Screening crystals that contain iron by net spin moment per atom

Using PBE in VASP, I calculated the net spin moment per atom for one candidate at a time, to find which of 11 crystals that contain iron reaches 0.5 μB within 0.1 μB. Before these calculations, the structures were relaxed with LDA.

For each candidate, the density of states near the Fermi level has been calculated previously and is given in the following table.

| candidate | structure | DOS within 0.2 eV of the Fermi level (states/eV per atom) |
|---|---|---|
| Mn2FeCo | Pmmm | 1.26 |
| MnFe3NiPt | P3m1 | 1.09 |
| Mn2FePd3 | Cmmm | 0.97 |
| MnFe3 | P4/mmm | 0.99 |
| Sr2HfFeO6 | Fm-3m | 0.34 |
| Fe2SeO | I-4m2 | 0.86 |
| Fe3NiPtRu | P3m1 | 1.15 |
| YFe2CoH6 | Amm2 | 0.61 |
| Mn2FeNi3 | Cmmm | 1.22 |
| Mn2FePt3 | Cmmm | 1.10 |
| Fe3CoNiPt | P3m1 | 0.87 |

For crystals that contain iron, earlier results indicate that the net spin moment per atom is mostly larger where the density of states near the Fermi level is higher. The choice of candidates followed this. The first candidate was Fe3CoNiPt, for which the net spin moment per atom came out as 1.7 μB. That is too high, so I took a crystal with a lower density of states near the Fermi level next: Sr2HfFeO6, with a density of states near the Fermi level of 0.34 states/eV per atom. It gave 0.2 μB. Since this falls short of the target, I turned to a crystal with a higher density of states near the Fermi level, namely YFe2CoH6 (0.61 states/eV per atom), and obtained 0.3 μB. The result being too low, the next candidate was Fe2SeO, which has a higher density of states near the Fermi level (0.86 states/eV per atom). It gave 1.4 μB. I regret that the search ended without finding a crystal that meets the requirement. By the rule that guided it and by the results obtained, the density of states near the Fermi level of the wanted crystal should fall between 0.61 states/eV per atom and 0.86 states/eV per atom. No untried candidate lies in that interval. Of all the crystals computed, YFe2CoH6 came closest, with 0.3 μB.